Calculations with PBEsol, performed in Quantum ESPRESSO, are used to find the pressure that brings the bulk modulus of Ge (diamond) to 87 GPa within 1 GPa. Runs can be carried out at 0, 1, 2 and 4 GPa and at no other settings.

Starting at 0 GPa, the calculation yields 68 GPa. Since the value at the extreme setting used first was too low, the search was continued on the only remaining side, with 2 GPa. A value of 77 GPa was obtained. A straight line through the last two results reaches the target at about 4.2 GPa. The nearest available setting, 4 GPa, gives 87 GPa. The value of 87 GPa at 4 GPa lies within the tolerance, so the search is concluded after three runs.